# Finding the biaxial strain in the (0001) plane that sets the density of Co3PdSi3Ge (R3)

The question is at which biaxial strain in the (0001) plane the density of Co3PdSi3Ge (R3) reaches 7.43 g/cm³, within 0.01 g/cm³. Calculations with PBE in the unnamed code answer it. Runs are available only at -1, 0, +1 and +2 %.

Run one is at 0 % and gives 7.53 g/cm³. The last result was too high. The next setting was chosen on the side indicated by a known effect. That effect is that stretching a crystal usually lowers its density. With +1 %, the value is 7.44 g/cm³. This value lies close enough to the target of 7.43 g/cm³. The search is complete.